Which of the crystals that contain selenium has the wanted minimum direct gap

This page tracks a search among 14 crystals that contain selenium. The goal is a minimum direct gap of 2.435 eV, give or take 0.200 eV. Candidates are calculated one by one with G0W0@PBE in VASP 6.6.1. Structure relaxation was done separately, with PBEsol.

The mean atomic mass is already known for every candidate. It is listed below.

```
candidate      structure  mean atomic mass (u)
LiYSe2              R-3m                    63
Pb3SeS2            P-3m1                   127
NaLiCu2Se2          P4mm                    52
Y2SeO2            I4/mmm                    58
Rb2Se       antifluorite                    83
Na4SeS            P4/mmm                    34
Zn2SeS              P3m1                    60
BeSeO4               I-4                    25
Pb2SeS              R-3m                   131
Ga4SeS3               Pm                    57
BaAg2Se2           P-3m1                   102
CaLi4Se2I2        P4/mmm                    53
Zn2Sn2SeS3          P3m1                    68
BeCdSeS             P3m1                    58
```

Earlier results for crystals that contain selenium show a trend. Those with a higher mean atomic mass mostly have a smaller minimum direct gap. We use this to guide the choice.

First up is CaLi4Se2I2, with a minimum direct gap of 4.562 eV. Above target. The next choice is Rb2Se, with a higher mean atomic mass of 83 u. Its result is 3.757 eV. Too high. We move to a higher mean atomic mass and try BaAg2Se2 (102 u). The result is 1.230 eV. Status: finished, no crystal found. From the results and the search rule, the wanted crystal would need a mean atomic mass from 83 u to 102 u. No remaining candidate has a mean atomic mass in that span. The closest value was the one for BaAg2Se2, at 1.230 eV.